### Search of crystals of four elements for a given minimum direct gap

Target: minimum direct gap of 1.980 eV, tolerance 0.100 eV, among 11 crystals of four elements. Minimum direct gap is computed per candidate, using BLYP in Quantum ESPRESSO. The crystal structures used here had been relaxed with PBE. Candidates with their known mean atomic mass:

| candidate | mean atomic mass (u) |
|---|---|
| Rb2CaMgF6 (Fm-3m) | 34.93 |
| LaBi2ClO4 (P4/mmm) | 82.04 |
| Lu2SiGeO7 (Pm) | 51.15 |
| AlGa2BN4 (Cm) | 29.16 |
| ScAlGaN3 (Imm2) | 30.61 |
| Pb4TeSeS2 (R3m) | 137.44 |
| TiSnPb2O6 (Pmm2) | 67.70 |
| ScInBi2O6 (R3) | 67.37 |
| La2ScInO6 (R3) | 53.36 |
| LuYSi2O7 (C2/m) | 39.28 |
| La2AlGaO6 (R-3) | 47.05 |

The choice follows a trend seen before in crystals of four elements. A higher mean atomic mass there mostly means a smaller minimum direct gap.

Starting point La2AlGaO6, result 4.467 eV.

Result too high. Next candidate LaBi2ClO4, mean atomic mass 82.04 u, higher than before. Result 1.661 eV.

A straight line through the last two results puts the target at a mean atomic mass of about 78.06 u. Closest remaining: TiSnPb2O6 (67.70 u), giving 1.970 eV.

Match found after three runs: this is the crystal that was sought.